This section asks which strain along the line at right angles to a shortest lattice vector under uniaxial stress gives ZrS2 (single layer) a minimum optical phonon frequency of 158.3 cm⁻¹, within 0.6 cm⁻¹, and answers it with LDA calculations in SIESTA 5.4.2. Calculations can be done at 0, +1.2, +2.4 and +4.8 % and at no other setting.

The first run, at 0 %, gives 159.4 cm⁻¹. A value that is too high at the outermost setting leaves a single direction open. The search therefore continues with +2.4 % and obtains 153.8 cm⁻¹.

The results at 0 % and +2.4 % enclose the target. The next run is therefore at +1.2 %, between them, and yields 158.0 cm⁻¹. This is within the tolerance, and the search ends. Interpolation between the runs places an exact value of 158.3 cm⁻¹ at about +0.94 %.